For C (diamond), the strain along [001] under uniaxial stress is varied until the mean nearest-neighbour distance reaches 1.5374 Å, within 0.0006 Å. Each value comes from PBE in GPAW. Only the settings -3, -2, -1 and 0 % are available for runs.

Starting at 0 %, the result is 1.5450 Å.

The current result is too high, and stretching a crystal usually moves its atoms apart. The search therefore moves to -1 % and obtains 1.5411 Å.

A linear estimate from the last two points puts the target near -1.9 %. We run at -2 %, the closest setting, and get 1.5373 Å.

With this result inside the tolerance, the search is complete.